Determination of the pressure that sets the volume per atom of BP (zinc blende)

Target: a volume per atom of 11.433 Å³ for BP (zinc blende), within 0.020 Å³. Parameter: pressure. Method: PET-MAD-S 1.6 in UPET. Runs are limited to 0, 2, 4, 6 and 8 GPa.

Run 1 at 8 GPa gives 11.203 Å³. Pressure lowers the volume per atom, and the value so far is too low. The next run accordingly uses 4 GPa and yields 11.439 Å³. This is within the tolerance, and the search ends.